Find the biaxial strain in the (001) plane at which K2NaCl3 (I4/mmm) has a minimum direct gap of 4.94 eV, within 0.01 eV. The runs use PBE in VASP 6.6.1. Only the settings -3, -2, -1 and 0 % can be used for runs.

Run 1, at 0 %, gives 4.84 eV.

Result of the first run: too low, at the end of the range. Hence the search continues on the one remaining side, with -2 %, which gives 4.94 eV.

This is within the tolerance, and the search stops here, after two runs.